## Searching films with (11-20) faces for a target ionisation energy

The target is an ionisation energy of 7.05 eV, within 0.04 eV. There are 12 films with (11-20) faces to choose from. Candidates are calculated one by one, using PW91 in GPAW 26.7.0. The structures came from an earlier relaxation. That relaxation used PBEsol. We start from known values. Earlier calculations give the band gap of all candidates, listed here.

```
candidate,crystal structure,film,band gap (eV)
GaInBP3(11-20),P3m1,3.7 Å,1.68
Al2GaAsP2(11-20),P3m1,5.9 Å,0.40
Ga2AsP(11-20),R3m,3.9 Å,1.76
Al2AsP(11-20),R3m,5.9 Å,0.31
InAlSb2(11-20),R3m,9.0 Å,0.79
Si2GeC(11-20),R3m,3.5 Å,0.85
GeTe(11-20),R3m,6.2 Å,0.46
GaAlAs2(11-20),R3m,18.0 Å,0.92
AlGaInSb3(11-20),P3m1,8.9 Å,0.74
ZnCdSe2(11-20),P3m1,8.3 Å,1.79
ZnHgSeS(11-20),P3m1,6.0 Å,1.64
LiTaO3(11-20),R3c,7.7 Å,2.96
```

For films with (11-20) faces, earlier results link two properties. When the band gap is larger, the ionisation energy is mostly higher. The search follows this trend.

The search begins with Al2GaAsP2(11-20). The ionisation energy is 5.50 eV.

The value is too low. The next crystal, ZnCdSe2(11-20), has a larger band gap: 1.79 eV. It gives 5.86 eV.

This lies below the target. A larger band gap should help. LiTaO3(11-20) is taken next, with a band gap of 2.96 eV. The result is 7.07 eV.

That is close enough to 7.05 eV. So this crystal is the answer. It took three runs.